Which share of Se replaced by Te gives GeSnSe2S2 (single layer) a mean nearest-neighbour distance of 2.566 Å, within 0.004 Å, is determined here by calculations with PBE in GPAW. Runs could be performed at 0, 25, 50, 75 and 100 % and at no other settings.

A first calculation at 0 % gives 2.538 Å. With the first run placed at the extreme end of the range and its result too low, the search could only move in one direction. 25 % was therefore tried next, giving 2.565 Å. Since this is within the tolerance of the target value, the search was complete after two runs.